## Finding the biaxial strain in the (0001) plane that gives Hf4SeS7 (P3m1) a target density

We looked for the biaxial strain in the (0001) plane that brings the density of Hf4SeS7 (P3m1) to 6.51 g/cm³ (tolerance 0.01 g/cm³), calculating with PBE+D3(BJ) in VASP 6.6.1. We can carry out calculations at -2.25, -1.5, -0.75 and 0 %, and at no other settings.

Starting at 0 %, we obtain 6.43 g/cm³.

Stretching a crystal usually lowers its density, as is well established. With the value too low, the search moves to -1.5 % and obtains 6.59 g/cm³.

Linearly, the target should lie near -0.75 %. The closest setting available is -0.75 %, and it gives 6.51 g/cm³.

That falls within the tolerance, which ends the search after three runs.

The runs described above are listed below in the order in which they were carried out.

```
strain (%)  density (g/cm³)
0                      6.43
-1.5                   6.59
-0.75                  6.51
```